## Screening nitrogen-doped crystals for a chosen substitution energy

The target is a substitution energy of 3.10 eV, within 0.30 eV. The candidates are 12 nitrogen-doped crystals. Each run uses PBEsol in VASP on one candidate.

Earlier calculations give the change in volume per atom for every candidate. They are listed below.

```
candidate  crystal structure                     defect  change in volume (%)
HfTiW2O8                Cmmm  N-doped, cell of 24 atoms                 0.093
ZrHfSi2O8                I-4  N-doped, cell of 24 atoms                 0.824
LiHC2O2                  P-1  N-doped, cell of 36 atoms                 0.053
Si4Ge3C                P-43m  N-doped, cell of 32 atoms                −4.664
MgO                rock salt  N-doped, cell of 32 atoms                 0.967
Hf2Si3C5                P3m1  N-doped, cell of 30 atoms                −0.646
CdCO              I2_12_12_1  N-doped, cell of 24 atoms                −3.558
Zr2AlC              P6_3/mmc  N-doped, cell of 32 atoms                −0.723
Nb2AlC              P6_3/mmc  N-doped, cell of 32 atoms                −0.285
SrBi2O6                P-31m  N-doped, cell of 27 atoms                 0.742
Ta3NbC3                  R3m  N-doped, cell of 28 atoms                −0.364
Hf4BC3                 Pm-3m  N-doped, cell of 32 atoms                −1.075
```

For nitrogen-doped crystals, earlier results link change in volume per atom and substitution energy. A higher value of one mostly comes with a higher value of the other. The choice of candidates follows this. Candidate 1 is N-doped Zr2AlC, with a substitution energy of −2.29 eV. The result is too low. So the search turns to a larger change in volume per atom. The choice is N-doped ZrHfSi2O8, at 0.824 %. Its result is 4.97 eV. The straight line through the last two results points to a change in volume per atom of about 0.426 %. The next candidate is N-doped SrBi2O6, at 0.742 %. Its value is 4.53 eV. The result is too high. So the search turns to a smaller change in volume per atom. The choice is N-doped LiHC2O2, at 0.053 %. Its result is −0.57 eV. The value is below the target. The next candidate should have a larger change in volume per atom. N-doped HfTiW2O8 has 0.093 %, and it gives 2.96 eV. At 2.96 eV, N-doped HfTiW2O8 is within the tolerance. The search stops here.